To find the pressure that brings the change in volume per atom of TaNb2N3 (P-3m1) to −1.523 % (tolerance 0.100 %), we ran a series of PBE calculations in VASP 6.6.1. Only the settings 2.5, 5, 7.5 and 10 GPa are accessible in the present set of runs.

At 10 GPa, the initial calculation yields −2.951 %.

7.5 GPa was tried next, because the first run, made at the end of the range of settings, gave a value that was too low and left candidates on one side only. It gave −2.259 %.

From a straight line through the two most recent points, the target lies at roughly 4.8 GPa. At 5 GPa, the closest setting available, we obtain −1.534 %.

The target is thus reached at 5 GPa, with −1.534 %, after three runs.